**Which of the films that contain cadmium reaches the wanted surface energy**

Using MACE with MACE-MPA-0, the workflow calculates the surface energy of 13 films that contain cadmium one by one until it finds a value of 0.35 J/m², within 0.03 J/m².

For each candidate, the mean nearest-neighbour distance is known from previous calculations. The values are as follows.

```
candidate            crystal structure    film  mean nearest-neighbour distance (Å)
Mg3Cd(111)                  Cu3Au type   5.1 Å                                3.146
MgZn2CdO4(010)                      Cm   6.7 Å                                1.967
MgZnCdO3(100)                     Imm2   6.7 Å                                1.983
MgZn3Cd2O6(10-10)                 P31m   5.1 Å                                1.972
Zn3Cd2Te3Se2(11-20)                R3m   6.6 Å                                2.581
Cd2As2O7(110)                     C2/m  16.4 Å                                1.817
MgZn4CdO6(010)                      Cm  15.1 Å                                1.989
CdZnS2(11-20)                      R3m   4.0 Å                                2.337
MgCd3O4(010)                      Amm2  13.0 Å                                2.081
Be2Cd2TeS3(11-20)                 P3m1   9.8 Å                                2.301
Cd5Se2S3(11-20)                    R3m   6.4 Å                                2.548
MgCd3HgTe5(100)                   Imm2   7.0 Å                                2.810
ZnCd2Se2S(100)                   I-4m2   8.4 Å                                2.499
```

Since, among films that contain cadmium, the surface energy has mostly been lower where the mean nearest-neighbour distance is larger, the workflow takes this into account when choosing the next candidate.

The search starts with CdZnS2(11-20), and the calculation gives 0.25 J/m². Since the result lies below the target, a crystal with a smaller mean nearest-neighbour distance is taken next: Be2Cd2TeS3(11-20), at 2.301 Å, which gives -0.10 J/m². Contrary to the rule of thumb, Be2Cd2TeS3(11-20) lands further from the target, so the mean nearest-neighbour distance cannot be the only factor. The search goes on. Since the result lies below the target, a crystal with a smaller mean nearest-neighbour distance is taken next: Cd2As2O7(110), at 1.817 Å, which gives 0.35 J/m². The result matches the target of 0.35 J/m² within the tolerance, so the search stops with this crystal.